Using PBEsol in VASP 6.6.1, we search 15 crystals that contain titanium for one with a formation energy of -1.34 eV/atom, allowing a deviation of 0.10 eV/atom. Candidates are calculated one at a time. Earlier calculations give the mean nearest-neighbour distance for every candidate, as shown in the following table.

```
candidate   structure  mean nearest-neighbour distance (Å)
RbYTiO4          I4mm                               2.1402
Ti2CO            R-3m                               2.1105
TiTaNb2          P4mm                               2.8092
Ti2Pb2P3F3       Pmmm                               2.3298
TiAl2Mo          Pmmm                               2.6996
TiVN2           P-3m1                               2.0642
Ti4CN2         I4/mmm                               2.0662
SrMgHfTiO6       Pmmm                               2.1158
Y2HfTiO7         Imma                               2.0424
Hf2TiVO8         Cmm2                               1.9544
TiNbAl2          Pmmm                               2.7902
TiTaO4          I-4m2                               1.9915
Ti4Co5Ni       P4/mmm                               2.4806
ThTi2O6          C2/c                               1.9544
SrCaZrTiO6      F-43m                               2.1261
```

In earlier results for crystals that contain titanium, the mean nearest-neighbour distance and the formation energy mostly rise together, so a larger mean nearest-neighbour distance points to a higher formation energy. This guides the choice.

First, we calculate ThTi2O6. The result is -3.44 eV/atom. The value falls short of the target, so we go to a larger mean nearest-neighbour distance. For Ti4Co5Ni (mean nearest-neighbour distance 2.4806 Å), the result is -0.33 eV/atom. Drawing a straight line through the previous two points, the target should be near a mean nearest-neighbour distance of 2.3097 Å. The nearest remaining candidate is Ti2Pb2P3F3, at 2.3298 Å, which gives -1.36 eV/atom. Since this is close enough to -1.34 eV/atom, we have found the crystal and stop here after three runs.